# Choosing from indium-doped crystals by substitution energy

I looked for a crystal among 11 indium-doped crystals with a substitution energy of 0.739 eV within 0.100 eV, calculating one candidate at a time with PBE in the unnamed plane-wave code.

For each candidate, the change in volume per atom is known from previous calculations:

```
candidate,crystal structure,defect,change in volume (%)
Pb6Te2SeS3,P2/m,"In-doped, cell of 24 atoms",-0.6
MgZn3Cd2O6,Cm,"In-doped, cell of 36 atoms",0.3
CdSnPb4Te6,P-3m1,"In-doped, cell of 36 atoms",-0.7
Mg6AlSn,P-6m2,"In-doped, cell of 24 atoms",0.8
CaZn2Sb2,P-3m1,"In-doped, cell of 30 atoms",1.8
Si2GeO6,C2,"In-doped, cell of 36 atoms",4.0
MgZn2O3,P3m1,"In-doped, cell of 36 atoms",2.5
Ga2SbAs,P-4m2,"In-doped, cell of 32 atoms",1.3
Si4GeSnC4,Cm,"In-doped, cell of 30 atoms",3.2
BaSrSi4,P-3m1,"In-doped, cell of 24 atoms",2.6
SnS2,Fd-3m,"In-doped, cell of 24 atoms",0.4
```

Earlier results for indium-doped crystals point to a rule that holds for most of them: a larger change in volume per atom goes with a higher substitution energy. The candidates were picked on that basis.

I started with In-doped Ga2SbAs. Its substitution energy comes out as 0.238 eV.

Below the target. In-doped MgZn2O3 has a larger change in volume per atom, 2.5 %, and gives 3.463 eV.

A linear estimate through the last two results puts the change in volume per atom at about 1.5 %. The nearest remaining crystal, In-doped CaZn2Sb2 at 1.8 %, gives 0.669 eV.

So this crystal is the one that was wanted, and no further candidates need to be checked.